Search of crystals that contain barium for a crystal of given elastic constant C12

Using PET-OMAD-S in UPET, I calculate the elastic constant C12 of one candidate at a time, looking among 17 crystals that contain barium for a value of 13.50 GPa within 3.00 GPa.

I start from the volumes per atom of the candidates, which earlier calculations provide:

| candidate | volume per atom (Å³) |
|---|---|
| BaNbO3 (cubic perovskite) | 13.580 |
| BaPb3Se2S2 (R-3m) | 28.652 |
| BaCd2Sb2 (P-3m1) | 31.416 |
| BaZrO3 (I4/mcm) | 14.616 |
| BaIr2P2 (I4/mmm) | 19.450 |
| Ba2CaMoO6 (I4/m) | 14.531 |
| BaMgSi (P4/nmm) | 27.334 |
| BaZn (CsCl type) | 31.919 |
| BaSrPI (R3m) | 36.019 |
| Ba2SbPS6 (Fm-3m) | 22.801 |
| Ba3Mo2O7 (I4/mmm) | 14.314 |
| BaAgSb (P6_3/mmc) | 30.454 |
| BaGaGeH (P3m1) | 20.585 |
| Ba2ZrTiSe6 (P-3m1) | 26.089 |
| BaHg2As2 (I4/mmm) | 25.641 |
| BaZnGaPt (R3m) | 23.841 |
| Ba2YTaO6 (Fm-3m) | 14.921 |

Earlier results for crystals that contain barium show that those with a larger volume per atom mostly have a lower elastic constant C12. I use this to guide the choice.

The search begins with Ba2ZrTiSe6, with an elastic constant C12 of 29.87 GPa. That is too high, so I turn to a crystal with a larger volume per atom: BaAgSb, at 30.454 Å³. It gives 29.93 GPa. Contrary to the rule of thumb, the result for BaAgSb drifted away from the target. The volume per atom is not the only factor. With the value too high, a larger volume per atom is sought, and BaSrPI (36.019 Å³) is selected. It returns 14.50 GPa. This is the crystal I was looking for, so the search ends here.